The question addressed was at what biaxial strain in the (100) plane the density of Ge2N2O (Imm2) would be 4.53 g/cm³, with a tolerance of 0.01 g/cm³. It was answered by a series of MACE-MPA-0 calculations in MACE. Only the settings -1, 0, +1 and +2 % were accessible to the calculations.

The initial setting was 0 %, for which 4.45 g/cm³ was obtained. The current value was too low, and because stretching a crystal usually lowers its density, the search turned to the side this implied. At -1 % the result was 4.53 g/cm³. This value satisfied the tolerance set for the target, and the search finished after two runs in total.